Finding the thickness of a film with (100) faces that gives YSc2Al2N5 (C2/m) a desired mean nearest-neighbour distance

Suppose we need the mean nearest-neighbour distance of YSc2Al2N5 (C2/m) to be 2.00 Å, within 0.01 Å. Calculations with PBE in VASP 6.6.1 tell us which thickness of a film with (100) faces achieves this. Calculations are available only at the following settings: 4.6, 9.2, 13.8 and 18.4 Å.

The first run, at 18.4 Å, gives 2.06 Å.

Starting at the limit of the range, the first run gave too high a value. The remaining settings all lie on one side of it. Of these, 9.2 Å comes next. Its run gives 2.00 Å. This is within the tolerance, so the search ends here after two runs.